Calculations with HSE06 in the unnamed code were run to find the biaxial strain in the (001) plane that brings the strain normal to the plane of KCu4S3 (P4/mmm) to -2.60 %, within 0.20 %. Runs are restricted to -2, -1, +1 and +2 %, and no intermediate settings can be computed.

With the first setting, -1 %, the value is 1.02 %. It is known that a crystal that is stretched in a plane usually gets thinner across it. As the current value is too high, the next setting is +2 %, and it gives -2.51 %. That is close enough to -2.60 %, so the search stops after two runs.